The exercise asked at which pressure the minimum direct gap of Al3As2P (P3m1) reached 2.093 eV, within 0.010 eV. Calculations with LDA (VWN) in FLEUR were used to answer it. The calculations started from structures that had been relaxed with PBEsol. Runs could be carried out only at 0, 1, 2, 3 and 4 GPa, so the search was restricted to these settings.

The first run, at 0 GPa, gave 2.015 eV. With the first run at the end of the available range and its result too low, every remaining candidate lay on one side. We took 1 GPa next and obtained 2.092 eV. With the result inside the tolerance around the target of 2.093 eV, the search finished after two runs.